We have 11 crystals that contain oxygen and want the one with a Young's modulus of 82 GPa, allowing 8 GPa. The Young's modulus is calculated with optPBE-vdW in VASP for one candidate at a time.

The table below lists the formation energy for each candidate, taken from earlier calculations.

| candidate | structure | formation energy (eV/atom) |
|---|---|---|
| NbAlO4 | P2_12_12 | −3.021 |
| InAgO2 | R-3m | −1.209 |
| BaSiO3 | cubic perovskite | −2.707 |
| Sc2InCu3O6 | C2/m | −2.142 |
| SnPb3O6 | R3 | −1.372 |
| TaNbBi2O8 | P2 | −2.398 |
| Mg2GeSnO6 | R3 | −2.308 |
| ScIn2Cu3O6 | C2/m | −1.711 |
| KLiTa2O6 | Fm-3m | −2.842 |
| SrAgO2 | P4/mmm | −1.711 |
| CO | rock salt | 2.100 |

Earlier results tell us something useful here: among crystals that contain oxygen, the Young's modulus is mostly lower when the formation energy is higher. The choice of candidates follows this trend.

We start with KLiTa2O6. Its Young's modulus is 288 GPa. The value is too high, so we choose InAgO2, which has a higher formation energy of −1.209 eV/atom. The calculation gives 82 GPa. This is within the tolerance, so this crystal is the one we were looking for.